**The density of states near the Fermi level of crystals that contain vanadium: locating a target value**

We have 15 crystals that contain vanadium. We look for one with a density of states near the Fermi level of 0.773 states/eV per atom, within 0.040 states/eV per atom. Each candidate is calculated separately with PBEsol, using VASP 6.6.1.

The table lists the mean nearest-neighbour distance for each candidate. These values come from earlier calculations.

| candidate | mean nearest-neighbour distance (Å) |
|---|---|
| ZrV9 (P-6m2) | 2.6331 |
| V3Fe3Co2 (P-4m2) | 2.4307 |
| VNiSiGe (Pmn2_1) | 2.4130 |
| NbVNi6 (C2/m) | 2.4728 |
| Zr2V (P-6m2) | 2.8132 |
| VRh2Sn (Heusler) | 2.6958 |
| TiTa2VGe4 (P2/m) | 2.5354 |
| V5Ir (Cmmm) | 2.5276 |
| Ta2VN3 (P-62m) | 1.9931 |
| VW3CN3 (P3m1) | 2.1456 |
| V4Ag5 (I4/mmm) | 2.5865 |
| VO2 (P4_2/mnm) | 1.9068 |
| Zr2Ti2VN5 (R-3m) | 2.1479 |
| VMnC (I-4m2) | 1.9071 |
| Zr7V (P-6m2) | 3.0149 |

For crystals that contain vanadium, earlier results link the two properties: a larger mean nearest-neighbour distance mostly comes with a higher density of states near the Fermi level. This tells us which candidate to try.

First we calculate VW3CN3. This gives 0.433 states/eV per atom.

The value is below the target. The next candidate should have a larger mean nearest-neighbour distance. We take VNiSiGe, whose mean nearest-neighbour distance is 2.4130 Å. The result is 0.490 states/eV per atom.

This is too low. So we pick a crystal with a larger mean nearest-neighbour distance: ZrV9, with 2.6331 Å. It gives 1.769 states/eV per atom.

A straight line through the last two results puts the target at a mean nearest-neighbour distance of about 2.4617 Å. Of the crystals left, NbVNi6 comes nearest, with 2.4728 Å. It gives 0.531 states/eV per atom.

Fit a straight line to the last two results. The target then lies at a mean nearest-neighbour distance of roughly 2.5041 Å. So we take V5Ir, whose mean nearest-neighbour distance is 2.5276 Å. It gives 0.775 states/eV per atom.

This crystal is the one we were looking for.